At which biaxial strain in the (0001) plane does the mean nearest-neighbour distance of ZrW2S6 (P3m1) reach 2.4539 Å, within 0.0006 Å? GFN1-xTB calculations in tblite answer this. No setting other than -1.5, -1, -0.5 and 0 % can be run.

We start at 0 % and obtain 2.4622 Å.

The value so far is too high. Since stretching a crystal usually moves its atoms apart, the next setting is -0.5 %, which gives 2.4581 Å.

A linear estimate based on the last two runs gives about -1.01 %. The closest setting available is -1 %, with 2.4541 Å.

The result is close enough to 2.4539 Å, and the search ends here.